**The thickness of a film with (10-10) faces that gives GaAs (wurtzite) a chosen minimum direct gap**

The task is to find the thickness of a film with (10-10) faces that brings the minimum direct gap of GaAs (wurtzite) to 1.130 eV, within 0.060 eV. Each run uses RPBE+D3 in GPAW 26.7.0. A separate method, r2SCAN, supplies the relaxed crystal structures used here. Only the settings 3.4, 6.9, 10.3 and 13.7 Å are available for this search.

At 13.7 Å, the first calculation gives 0.987 eV. The first result, from a setting at the end of the range, lies below the target. The remaining settings all lie on one side, and the search picks 10.3 Å from them. This run returns 1.155 eV. This result is close enough to 1.130 eV, and the search ends after two runs.